## Adjusting the biaxial strain in the (10-10) plane to reach a required minimum direct gap of Al4C3 (R-3m)

A minimum direct gap of 2.47 eV, within 0.01 eV, is targeted for Al4C3 (R-3m) by varying the biaxial strain in the (10-10) plane. All runs were made in VASP with TASK. All structures were relaxed with r2SCAN before these calculations were carried out. It should be kept in mind that calculations are possible at -3, -2, -1 and 0 % and at no other settings.

A first calculation was made at 0 %, giving 2.71 eV. The first run was made at an extreme of the available settings, and its result was too high. Only settings on one side therefore remain, so −1 % was tried next. This gave 2.64 eV. A straight line through the last two runs reaches the target at about −3.4 %. The nearest available setting is −3 %, which gives 2.47 eV. With 2.47 eV at −3 %, the target of 2.47 eV is met. In total, three runs were needed.